The question addressed here is at which strain along [0001] under uniaxial stress the volume per atom of LuYO3 (P3m1) reaches 12.911 Å³, within 0.008 Å³, and it is answered by PBEsol calculations in CP2K. Calculations are available only at 0, +0.8, +1.6 and +2.4 %, so the answer can be given only in terms of these settings.

The first setting tried is +2.4 %, which gives 13.072 Å³. The value obtained so far is too high, and since stretching a crystal usually gives it more volume, the next run was placed at +1.6 %, which gave 13.018 Å³. A straight line through the last two runs reaches the target at about +0.01 %. The nearest available setting is 0 %, which gives 12.916 Å³. No further calculation is required, as this result already lies within the tolerance.